Which of 10 crystals of space group P2_1 has a band gap of 2.9 eV, within 0.2 eV? Candidates are calculated one at a time with PBEsol in SIESTA 5.4.2. No relaxation was part of these runs. The structures had already been relaxed with PBE.

Candidates and their known mean atomic mass:

```
candidate,mean atomic mass (u)
YNbO4,41
ZrHfO4,56
SiGeO4,27
YTaO4,56
AlCo2Bi,88
PdRuGe2,88
CoAsP,55
InNi2Sb,88
Mn2AlP,42
CrMoSiGe,62
```

For crystals of space group P2_1, past results show a higher mean atomic mass usually together with a smaller band gap. Candidates are picked accordingly. CoAsP is calculated first and gives 0.3 eV. Since this falls short, a candidate with a lower mean atomic mass is chosen: SiGeO4 (27 u), which returns 4.0 eV. The two most recent results, joined by a straight line, point to a mean atomic mass of roughly 35 u. YNbO4, with 41 u, is the nearest remaining candidate, and its calculation gave 2.8 eV. Found it. This crystal meets the tolerance after three runs.